Finding the crystal among crystals that contain tellurium with the wanted effective hole mass

We have 13 crystals that contain tellurium and want one whose effective hole mass is 2.869 mₑ, give or take 0.080 mₑ. The effective hole mass is calculated with PBEsol in CP2K, one candidate at a time. The crystal structures were relaxed beforehand with r2SCAN. From previous calculations we know the band gap for every candidate. Here they are:

```
candidate         band gap (eV)
Cd2PbTe2Se (Cm)            0.97
LaTeF (P6_3mc)             1.39
CdHgPbTe2Se (Cm)           0.53
Pb4TeSO10 (Cm)             1.65
Cs2TeICl5 (I4mm)           2.16
CaTeO4 (Cmcm)              2.47
MgCd6Te6Se (Cm)            0.62
Pb2TeO5 (C2/m)             1.54
BiTeF (P6_3mc)             1.13
Zn3Te2S (Cmc2_1)           1.29
Li2SnTeO6 (R3)             2.01
Zn4TeSe2S (P1)             0.64
Zn4TeSe2S (Cm)             0.69
```

Previous calculations on crystals that contain tellurium show a pattern: where the band gap is larger, the effective hole mass is mostly larger as well. This steers our choice.

Starting with Zn3Te2S, we get an effective hole mass of 0.278 mₑ. Since we fell short, the next candidate is CaTeO4, whose band gap is larger at 2.47 eV. It comes out at 2.835 mₑ. With that, we have found the crystal we wanted, and no further candidates need checking.